Which of the crystals of space group P-3m1 that contain silicon has the wanted formation energy

We look for a crystal among 13 crystals of space group P-3m1 that contain silicon with a formation energy of -0.3269 eV/atom, to within 0.0500 eV/atom. Each candidate is calculated separately, using PBE in VASP 6.6.1. We start from the volume per atom of the candidates, taken from earlier calculations and collected in the table below.

```
candidate,volume per atom (Å³)
MgCu2SiO4,11.03
AlCo2Si2,12.37
Co2PtSi6,13.93
Co2NiSi6,12.93
Si2C,15.41
Cu2SiSnO4,13.16
FeCoSi,10.94
K2PtSi2,38.31
Co2PdSi6,13.89
Pd2Si3,16.04
FeNi3Si2,10.96
VCo2Si6,13.68
Mg2SiO4,10.78
```

To choose the next candidate, the workflow relies on earlier results for crystals of space group P-3m1 that contain silicon: in these, a larger volume per atom mostly comes with a higher formation energy.

The first candidate is Cu2SiSnO4, and its formation energy comes out as -0.8660 eV/atom.

The result is below the target. We move to a crystal with a larger volume per atom, Pd2Si3 at 16.04 Å³, and obtain -0.1525 eV/atom.

A linear estimate based on the last two results points to a volume per atom of about 15.34 Å³. The nearest candidate still available is Si2C, with 15.41 Å³. It gives 1.0387 eV/atom.

The result for Si2C moved away from the target, against the rule of thumb, so the volume per atom is not all that counts. The search goes on. Since the value is too high, we pick VCo2Si6, whose volume per atom is smaller at 13.68 Å³. The calculation gives -0.3306 eV/atom.

Since this matches -0.3269 eV/atom within the tolerance, the search ends with this crystal.